**Screening of crystals of space group P-6m2 that contain nitrogen for a target elastic constant C13**

The 11 candidates are crystals of space group P-6m2 that contain nitrogen, and the aim is an elastic constant C13 of 127 GPa within 4 GPa. Calculations use PBEsol in VASP, one candidate per run.

Known formation energy of the candidates, from previous calculations:

<table>
<tr><th>candidate</th><th>formation energy (eV/atom)</th></tr>
<tr><td>Nb2VCN2</td><td>-0.9481</td></tr>
<tr><td>Nb2Mo3N5</td><td>-0.8599</td></tr>
<tr><td>TiNb2CN2</td><td>-1.0765</td></tr>
<tr><td>Ta2W3CN4</td><td>-0.5597</td></tr>
<tr><td>TiMo2CN2</td><td>-0.9279</td></tr>
<tr><td>Ta2MoN3</td><td>-1.0490</td></tr>
<tr><td>NbW2CN2</td><td>-0.7133</td></tr>
<tr><td>HfW5N6</td><td>-0.3727</td></tr>
<tr><td>TaMo2CN2</td><td>-0.7518</td></tr>
<tr><td>Zr2TiNbN4</td><td>-1.7272</td></tr>
<tr><td>Ti4AlSiN2</td><td>-1.3470</td></tr>
</table>

Previous results for crystals of space group P-6m2 that contain nitrogen indicate that a higher formation energy mostly comes with a higher elastic constant C13. Candidates were chosen with this in mind.

The first candidate is Ti4AlSiN2, with an elastic constant C13 of 116 GPa. The result is too low, so a crystal with a higher formation energy is taken next: TiNb2CN2, with -1.0765 eV/atom. It gives 114 GPa. The rule of thumb fails for TiNb2CN2: its result lies further from the target. The formation energy therefore does not decide alone. More candidates follow. To bring the result up, Nb2VCN2 is calculated next, with a higher formation energy of -0.9481 eV/atom. It gives 130 GPa. This crystal matches the target, so the search is stopped. Total: three runs.